We search 10 crystals of space group P2_1 for a density of 2.21 g/cm³, within 0.20 g/cm³. Candidates are calculated one by one with rVV10 in the unnamed code.

The table gives the known mean atomic mass of each candidate.

| candidate | mean atomic mass (u) |
|---|---|
| Ge2Sn2Te3S3 | 86 |
| H6SeC8 | 12 |
| H6C8S | 9 |
| GeSnF4 | 45 |
| GePbF4 | 59 |
| H5C7 | 7 |
| H3C8N2O2 | 11 |
| Ge2Sn2TeS5 | 67 |
| Pd2TeSeS2 | 81 |
| H6C8O | 8 |

Earlier results on crystals of space group P2_1 show mean atomic mass and density rising together in most cases. So a higher mean atomic mass points to a higher density.

Pd2TeSeS2 is tried first. Its density is 5.90 g/cm³. This lies above the target. We move to a lower mean atomic mass and pick H6SeC8 (12 u). It gives 1.87 g/cm³. That is too low. So we take a crystal with a higher mean atomic mass: GeSnF4, at 45 u. It gives 4.50 g/cm³. No crystal was found. Judging by the results and the search rule, the wanted mean atomic mass lies between 12 u and 45 u. Every untried candidate falls outside this window. The nearest value came from H6SeC8, with 1.87 g/cm³.